## Strain along [0001] under uniaxial stress as a control parameter for the density of MgGeN2 (P3m1)

For MgGeN2 (P3m1), the strain along [0001] under uniaxial stress required to bring the density to 4.373 g/cm³, within 0.006 g/cm³, was established by a series of PBEsol calculations with VASP. Runs can be performed only at the settings -1.5, 0, +1.5 and +3 %, and no intermediate values are accessible.

A first run at +3 % gave 4.249 g/cm³.

The value obtained so far was too low. Since stretching a crystal usually lowers its density, the search moved to 0 %, which gave 4.333 g/cm³.

From a straight line through the two most recent points, the target is expected at about −1.4 %. The run at −1.5 %, the nearest available setting, yielded 4.371 g/cm³.

This result agrees with the target within the tolerance, so that no further runs were required.